# A scan over the strain along [100] under uniaxial stress to reach a wanted density for CsGeI2Br (Pmmm)

The question here is at which strain along [100] under uniaxial stress the density of CsGeI2Br (Pmmm) reaches 4.47 g/cm³, within 0.01 g/cm³. We answer it with PBE calculations in SIESTA. Runs can be done at -2, -1, 0, +1 and +2 %, but not at any setting in between or beyond.

A first calculation at 0 % yields 4.41 g/cm³.

The current result is too low. Given that stretching a crystal usually lowers its density, the setting -2 % is the sensible next step, and it yields 4.47 g/cm³. This lies within the tolerance, and we stop here after two runs.